## Ta2NbVO10 (Pm): finding the strain along [100] under uniaxial stress that gives the wanted mean nearest-neighbour distance

Our target is a mean nearest-neighbour distance of 1.845 Å for Ta2NbVO10 (Pm), within 0.001 Å. We vary the strain along [100] under uniaxial stress and calculate each setting with MACE-MPA-0 in MACE 0.3.16. At present the workflow accepts just the settings 0, +1, +2 and +3 %.

Our first run uses +2 % and returns 1.850 Å.

Since the value is too high and one point gives no direction, we make a second run at 0 %. It yields 1.861 Å.

The last two runs define a straight line that meets the target at roughly +2.9 %. We take +3 %, the nearest available setting, and obtain 1.845 Å.

The value is close enough to 1.845 Å, so no further runs follow.